**Search over biaxial strain in the (11-20) plane for a target in-plane stress of ZrCo2Si6 (P-3m1)**

At which biaxial strain in the (11-20) plane does the in-plane stress of ZrCo2Si6 (P-3m1) come to 2.7 GPa, within 0.5 GPa? Runs with PBE in Quantum ESPRESSO were made to find out. No runs were possible between or beyond the listed settings, which were -2, -1, +1 and +2 %.

The search began at −1 %, which gave −2.8 GPa. With the value so far too low, the search moved to the side indicated by the physics, because more stretching needs more tensile stress. The run at +2 % gave 4.9 GPa. A straight line through the last two runs reached the target at about +1.1 %. The nearest setting available, +1 %, gave 2.6 GPa. That met the target of 2.7 GPa within the tolerance, so the search stopped.